Using VASP 6.6.1 with r2SCAN, we search for the strain along the line at right angles to a shortest lattice vector under uniaxial stress at which the minimum direct gap of Ga2InTeSe2 (single layer) equals 1.57 eV within 0.01 eV. Calculations can only be run at the following settings: 0, +1, +2 and +3 %.

At 0 %, the first calculation gives 1.63 eV. At the extreme setting the value is too high. With no setting further out to try, the search has to continue on the opposite side, and +2 % is the next candidate. Its result is 1.51 eV. A linear estimate from the last two runs puts the target at about +1.0 %. The nearest setting we can use is +1 %, giving 1.57 eV. This result is close enough to the target, so no further runs are needed.